The aim is to find the thickness of a film with (110) faces at which the surface energy of BN (zinc blende) equals 2.83 J/m², within a tolerance of 0.01 J/m². The calculations use MACE-MPA-0 in MACE. The set of settings at which calculations were possible is limited to 5.1, 6.4, 7.7 and 9 Å.

A first run is made at 7.7 Å, giving 2.85 J/m².

The result exceeds the target, but one run alone does not show which way to move. A second run at 9 Å gives 2.88 J/m².

As the last step led away from the target, the next setting, 6.4 Å, is chosen on the other side. It gives 2.82 J/m².

The target is thus reached within the tolerance, and the search ends here.

The complete sequence of runs is given in the table that follows, beginning with the earliest.

```json
[
  {"thickness (Å)": 7.7, "surface energy (J/m²)": 2.85},
  {"thickness (Å)": 9, "surface energy (J/m²)": 2.88},
  {"thickness (Å)": 6.4, "surface energy (J/m²)": 2.82}
]
```